## Memo: which of the films that contain mercury meets the wanted ionisation energy

I want to find which of the 11 films that contain mercury reaches an ionisation energy of 4.76 eV, within 0.04 eV. To answer this I calculate one candidate at a time with PBEsol in Quantum ESPRESSO 7.5.

For each candidate, the mean nearest-neighbour distance is known from earlier calculations:

```
candidate          crystal structure                    film  mean nearest-neighbour distance (Å)
Hg3Te2S(11-20)                  P3m1                   6.7 Å                               2.6433
Cd3Hg2Se5(100)                 I-4m2                   8.7 Å                               2.5933
Cd3HgTe3Se(11-20)                R3m                   9.1 Å                               2.7125
MgZn3HgS5(11-20)                 R3m                   7.8 Å                               2.3064
Cd2HgF6(100)                    Immm                   3.8 Å                               2.2564
Hg2TeSe(110)                       –  9 Å, Te at the surface                               2.6336
CdHgS2(11-20)                    R3m                   4.1 Å                               2.4486
Hg5Se2S3(11-20)                  R3m                   8.5 Å                               2.5009
Cu2HgI4(101)                   I-42m                   5.4 Å                               2.5297
HgTe(10-10)                   P3_221                  13.0 Å                               2.7148
Cd2HgSe2S(100)                  Imm2                   8.5 Å                               2.5438
```

Earlier results for films that contain mercury show that those with a larger mean nearest-neighbour distance mostly have a lower ionisation energy. This relation guides the choice among the candidates.

The first calculation, for Hg5Se2S3(11-20), gives an ionisation energy of 5.46 eV.

Above the target, so next comes Hg2TeSe(110), whose mean nearest-neighbour distance is larger at 2.6336 Å. It gives 4.78 eV.

That matches the target of 4.76 eV, and the search ends after two runs.